The question was which of 11 crystals of space group Imma that contain oxygen has a density of 5.5 g/cm³, within 0.2 g/cm³. I calculated the density one candidate at a time with PBEsol in VASP.

Below is the mean atomic mass of each candidate, which was known beforehand.

```
candidate  mean atomic mass (u)
WO3                       57.96
SrSnO3                    50.87
RuPbO3                    71.25
LiVCuO4                   26.49
LaInO3                    60.35
GaBiO3                    65.34
LaGaO3                    51.33
LaAlO3                    42.78
VZnCrO4                   33.19
ZnCdSnO4                  51.50
BaZrSn2O7                 52.54
```

For crystals of space group Imma that contain oxygen, previous results suggest that the mean atomic mass and the density mostly rise together. Candidates with a higher mean atomic mass should therefore have a higher density, and I chose on that basis. BaZrSn2O7 came first and gave 6.5 g/cm³. That is too high, so the next candidate needed a lower mean atomic mass: LaAlO3, with 42.78 u. It gave 6.6 g/cm³. Contrary to the rule of thumb, LaAlO3 ended up further from the target, so other things besides the mean atomic mass matter too. With the result too high, VZnCrO4 came next because of its lower mean atomic mass (33.19 u). It gave 5.4 g/cm³. That matches the target of 5.5 g/cm³, so the search among the crystals ended here after three runs.